From 11 crystals of space group Pa-3, a crystal is to be identified whose band gap is 6.587 eV, within 0.300 eV. The band gap is obtained one candidate at a time from HSE06 calculations in the unnamed plane-wave code.

The table below lists the volume per atom of each candidate, as obtained in earlier calculations.

```
candidate,volume per atom (Å³)
PdSe2,19.94
PtSe2,19.35
ZnO2,9.72
MoP2,17.97
MgO2,9.41
PtN2,9.12
GeN2,8.42
PtBi2,25.42
SiO2,7.24
CdO2,12.53
SnO2,10.97
```

Among crystals of space group Pa-3, the band gap has in earlier results mostly fallen as the volume per atom rises, and the search is guided accordingly.

The search begins with PtN2. Its band gap is calculated to be 2.669 eV.

Since the value is too low, a candidate with a smaller volume per atom is chosen, namely SiO2 (7.24 Å³). The calculation gives 6.643 eV.

This crystal therefore satisfies the condition, and the search ends after two runs.